The task is to find, among 10 crystals of space group P-4m2 that contain sulfur, a crystal with a formation energy of −0.758 eV/atom to within 0.040 eV/atom. Each candidate is calculated in turn with PBEsol in Quantum ESPRESSO.

Values of the mean nearest-neighbour distance from earlier calculations are available for all candidates and appear in the table that follows.

```
candidate,mean nearest-neighbour distance (Å)
Cd6Te5S,2.751
ZnPbS2,2.471
Zr3HfS8,2.532
Al2CS,2.067
Y2Ti2S3O3,2.204
Hg6Te5S,2.766
KLiH2S2,1.886
AlAgS2,2.332
Zn6Te5S,2.562
Zn4Se3S,2.397
```

For crystals of space group P-4m2 that contain sulfur, earlier results indicate that the formation energy is mostly higher where the mean nearest-neighbour distance is larger, and the search made use of this.

1. We begin with Cd6Te5S, which gives −0.394 eV/atom.
2. To bring the result down, we choose a crystal with a smaller mean nearest-neighbour distance, Zn6Te5S at 2.562 Å, which gives −0.433 eV/atom.
3. The result is above the target, so Zn4Se3S, with a smaller mean nearest-neighbour distance of 2.397 Å, is calculated next and gives −0.697 eV/atom.
4. A straight line through the last two results puts the target at a mean nearest-neighbour distance of about 2.359 Å. Of the remaining candidates, AlAgS2 comes closest (2.332 Å), and it gives −0.731 eV/atom.

With −0.731 eV/atom, AlAgS2 meets the target of −0.758 eV/atom, and the search ends after four runs.